Calculations with PET-OMat-S+D3(BJ) in UPET 0.3.1 serve to find the strain along [111] under uniaxial stress at which the volume per atom of Si3N4 (I-43d) equals 9.63 Å³ within 0.01 Å³. Calculations are available only at -1.5, -0.75, 0, +0.75 and +1.5 %.

The first run, at 0 %, gives 9.59 Å³.

The value so far is too low. Since stretching a crystal usually gives it more volume, the next setting is +0.75 %, which gives 9.63 Å³. The result meets the target of 9.63 Å³ within the tolerance, so the search stops here.